Among 11 films that contain titanium, a crystal with a work function of 4.922 eV, within 0.040 eV, was sought. Candidates were calculated one after another using PBEsol in Quantum ESPRESSO.

The following values of mean nearest-neighbour distance, one per candidate, came from earlier calculations.

```
candidate       crystal structure                    film  mean nearest-neighbour distance (Å)
TiNb(0001)                      –  9 Å, Nb at the surface                                2.877
Ti2SiGe(010)                P-6m2                   3.5 Å                                2.477
Ti2AlMo(110)              Heusler                   8.9 Å                                2.642
ZrTiN2(010)                  Pmmn                   6.6 Å                                2.115
TiS(11-20)                WC type                   8.1 Å                                2.402
TiRuGe(001)                P4/nmm                   6.1 Å                                2.582
TiVSi4(010)                  Amm2                   8.6 Å                                2.448
Ti2N(001)                I4_1/amd                  11.0 Å                                2.037
HfTi3N2(010)                 Amm2                   3.5 Å                                2.038
Ti2InN3(10-10)              P-3m1                   8.0 Å                                1.930
TiAs2(010)                   Pnnm                   9.8 Å                                2.537
```

Earlier results for films that contain titanium showed that those with a larger mean nearest-neighbour distance mostly had a larger work function. This guided the choice of candidates.

The first candidate was ZrTiN2(010), with a work function of 2.582 eV. To bring the value up toward the target, TiNb(0001) was taken next for its larger mean nearest-neighbour distance of 2.877 Å. The result was 4.938 eV. This crystal met the tolerance, and the search ended with it. In total, two runs were made.